Candidates for a given density among crystals of two elements

Among 12 crystals of two elements, a crystal with a density of 6.9 g/cm³, within 0.2 g/cm³, is sought. Candidates are calculated one after the other with PBE in VASP 6.6.1. Each candidate is listed below with its mean atomic mass, which was known beforehand.

| candidate | structure | mean atomic mass (u) |
|---|---|---|
| Zr3H2 | P6/mmm | 55 |
| In2P3 | R-3c | 65 |
| BiN | zinc blende | 111 |
| La2O3 | P-62m | 65 |
| GeSn2 | Fmmm | 103 |
| InH | P6/mmm | 58 |
| Hg2O | P-6m2 | 139 |
| CaH | Cmcm | 21 |
| Si3F | P4/mmm | 26 |
| CoC | P4/mmm | 35 |
| SnF3 | Pm-3n | 44 |
| B2P3 | P3m1 | 23 |

Earlier results for crystals of two elements show that those with a higher mean atomic mass mostly have a higher density. This trend is used to guide the choice of candidates.

A first calculation was made for BiN, giving 8.7 g/cm³. Since the result was too high, In2P3 was chosen next for its lower mean atomic mass of 65 u. A value of 4.3 g/cm³ was obtained. From a straight line through the last two points, the target is expected at a mean atomic mass of about 92 u. The run was made for GeSn2, whose mean atomic mass of 103 u is closest, giving 6.8 g/cm³. This is the crystal that was looked for, and no further candidates are examined. In total, three runs were required.